This search looks for the strain along [001] under uniaxial stress that gives AlAs (zinc blende) a mean nearest-neighbour distance of 2.4844 Å, within 0.0007 Å. Each run is a calculation with SevenNet-0 in SevenNet. Runs were possible at a fixed set of values, namely 0, +1.5, +3 and +4.5 %.

A first run at 0 % returns 2.4805 Å. The result is too low. Basic physics says that stretching a crystal usually moves its atoms apart. This makes +3 % the sensible next setting. It returns 2.4896 Å.

A linear estimate from the last two runs puts the target near +1.3 %. We run at +1.5 %, the nearest setting. The result is 2.4848 Å. That does it. The run at +1.5 % gives 2.4848 Å, and the target is reached after three runs.